Steering the density of Pb5Te2SeS2 (I4mm) with the biaxial strain in the (110) plane

This search looks for the biaxial strain in the (110) plane that gives Pb5Te2SeS2 (I4mm) a density of 7.312 g/cm³, within 0.010 g/cm³. Each run is a calculation with MACE-MPA-0 in MACE 0.3.16. Runs were possible at a fixed set of values, namely 0, +0.8, +1.6 and +2.4 %.

The first run, at 0 %, gives 7.506 g/cm³. So far the value is too high. Physics tells us that stretching a crystal usually lowers its density. That points the search toward +0.8 %. The run there gives 7.407 g/cm³. A linear estimate from the last two runs puts the target near +1.57 %. We run at +1.6 %, the nearest setting. The result is 7.310 g/cm³. The value falls within the tolerance. With three runs, the search is complete.

For reference, the following table collects each run from the text in its original order.

| strain (%) | density (g/cm³) |
|---|---|
| 0 | 7.506 |
| 0.8 | 7.407 |
| 1.6 | 7.310 |